LiAgCl2 (Pmn2_1): the biaxial strain in the (001) plane needed for a target volume per atom

The aim is the biaxial strain in the (001) plane at which the volume per atom of LiAgCl2 (Pmn2_1) comes to 24.23 Å³, within 0.02 Å³. The runs use PBE in the unnamed plane-wave code. No setting other than -1, -0.5, 0, +0.5 and +1 % can be run.

Starting at 0 %, the value is 24.15 Å³. It is known that stretching a crystal usually gives it more volume. The value so far is too low, so the search continues with +1 %, which yields 24.33 Å³.

By a linear estimate the target lies at about +0.44 %. The run at +0.5 %, the nearest setting, gives 24.24 Å³. The value falls within the tolerance, and no further runs are needed.